Looking for the biaxial strain in the (010) plane that gives AlGa2In2P5 (Cm) the wanted volume per atom

Goal for AlGa2In2P5 (Cm): find the biaxial strain in the (010) plane at which its volume per atom reaches 22.885 Å³, within 0.060 Å³. We calculate this with PET-OMat-S in UPET. The available settings are limited to -2, -1, 0, +1 and +2 %, and the answer must be sought among these.

The first run, at −2 %, gives 22.293 Å³.

The value so far is too low. Since stretching a crystal usually gives it more volume, the next run uses −1 %, which gives 22.598 Å³.

A straight line through the last two runs hits the target at about −0.1 %. The nearest available setting is 0 %, which gives 22.908 Å³.

That matches 22.885 Å³ within the tolerance. Search finished.

The table below collects the runs above, oldest first.

| strain (%) | volume per atom (Å³) |
|---|---|
| −2 | 22.293 |
| −1 | 22.598 |
| 0 | 22.908 |